Searching crystals of space group C2/c for a target longitudinal speed of sound

Which of 14 crystals of space group C2/c has a longitudinal speed of sound of 4.52 km/s, within 0.20 km/s? We calculate the longitudinal speed of sound for one candidate at a time, using PET-OMat-S in UPET. We already have the volume per atom for each candidate from earlier calculations. Here they are.

```
candidate  volume per atom (Å³)
Ba2MnO3                  18.952
Pt4B3                    12.268
Pd3Ir                    14.998
V2S5                     18.141
Ta2NbC3                  11.299
PdAs2                    20.547
Ta2VC3                   10.632
CsFeTe2                  39.274
AlCuW2O8                 10.916
KFeTe2                   33.140
RbFeTe2                  35.728
YIn2N3                   13.628
HfTi2N3                  10.390
Fe4B3                     8.558
```

For crystals of space group C2/c, earlier results show that the volume per atom and the longitudinal speed of sound mostly move in opposite ways. So a larger volume per atom points to a lower longitudinal speed of sound. I chose candidates with this in mind.

Our first candidate is Ta2NbC3, with a calculated longitudinal speed of sound of 6.68 km/s. This is too high. So we pick a crystal with a larger volume per atom: PdAs2, with 20.547 Å³. It gives 4.16 km/s. A linear estimate from the last two results gives a volume per atom of about 19.226 Å³. Ba2MnO3 is the closest of the remaining candidates, with 18.952 Å³. It gives 4.36 km/s. It meets the target within the tolerance. The search needed three runs to find this crystal.